# Tuning the strain normal to the plane of TiNbN2 (P4/mmm) by biaxial strain in the (001) plane

The task is to find the biaxial strain in the (001) plane at which TiNbN2 (P4/mmm) has a strain normal to the plane of -0.68 %, within 0.06 %. The runs use HSE06 in VASP. The calculations can be done at -1.6, -0.8, +0.8 and +1.6 % and at no other setting.

First run: +0.8 %, giving -0.23 %. Because a crystal that is stretched in a plane usually gets thinner across it and the current value is too high, the next setting to try is +1.6 %. This yields -0.66 %. This lies within the tolerance. The search ends.